# MgO (rock salt): adjusting the thickness of a film with (001) faces to reach a set minimum direct gap

The task in this exercise is to find the thickness of a film with (001) faces that brings the minimum direct gap of MgO (rock salt) to 5.19 eV, to within 0.01 eV, using HSE06@PBE as implemented in GPAW. All geometries come from an earlier relaxation with LDA. Calculations are available only at the following settings: 6.2, 8.3, 10.4 and 12.5 Å.

A first calculation at 12.5 Å returns 5.26 eV. Here the first result is too high, and it came from an extreme setting. That leaves settings on one side only. Taking 8.3 Å next, we obtain 5.20 eV. Here the result meets the target within the tolerance, and the search is complete after two runs.